The question is which biaxial strain in the (001) plane brings the density of Ca3Hf3Cd2C2 (P-4m2) to 7.273 g/cm³, within 0.030 g/cm³. Calculations with CHGNet 0.3.0 in the chgnet package answer it. Runs are possible only at -3, -1.5, 0, +1.5 and +3 %.

The search starts at -1.5 %. The result is 7.194 g/cm³. The value so far is too low. It is known that stretching a crystal usually lowers its density. This points to -3 %. The run there gave 7.320 g/cm³. No available setting hits 7.273 g/cm³ within the tolerance. The target lies between the results for -3 % and -1.5 %. The closest is -3 %, with 7.320 g/cm³. Interpolating linearly between -3 % and -1.5 % gives about -2.4 %.